Target for H3C5 (P2_1/c): a volume per atom of 7.546 Å³, within 0.090 Å³. I change the pressure and calculate each setting with HSE06+D3 in VASP 6.6.1. Runs are possible at 0, 2, 4 and 6 GPa and at no other setting.

First setting tried: 0 GPa. Result: 9.382 Å³. The current value is too high, and pressure lowers the volume per atom. That points me to 2 GPa, which came out at 8.398 Å³. A straight line through the last two runs reaches the target at about 3.7 GPa. The nearest setting available is 4 GPa, which gives 7.892 Å³. The linear estimate from the last two runs is about 5.4 GPa. I used 6 GPa, the closest setting, and got 7.529 Å³. This is within tolerance, so the search ends after four runs.